Selecting from crystals of space group P-6m2 by volume per atom

This search goes through 12 crystals of space group P-6m2 to find one with a volume per atom of 18.3 Å³ within 0.3 Å³. The calculations use PBE in the unnamed code, one crystal at a time. The mean atomic mass of each candidate is already known and is listed in the following table.

```
candidate  mean atomic mass (u)
Zn2GeN                     54.3
AlCu2                      51.4
HfO3                       56.6
Be2SeO2                    25.8
Ir2Ru3                    137.5
Ga4O                       59.0
GaIn3SbN                   91.7
NaCuH2                     22.1
Be7Te                      23.8
Nb5N                       79.8
Zr2Si3                     53.3
LiSi3N2                    19.9
```

The choice of candidates is guided by earlier results for crystals of space group P-6m2, in which a higher mean atomic mass mostly came with a larger volume per atom. Starting with Zn2GeN, we obtain a volume per atom of 17.8 Å³. This is too low, so a crystal with a higher mean atomic mass is next: HfO3, whose mean atomic mass is 56.6 u. It gives 12.9 Å³. The step to HfO3 increased the distance to the target. Clearly the mean atomic mass does not account for everything, so we continue. Since the value is too low, the next candidate is Nb5N, with a higher mean atomic mass of 79.8 u. Its result is 18.0 Å³. This crystal is the one sought, and the search ends with three runs in total.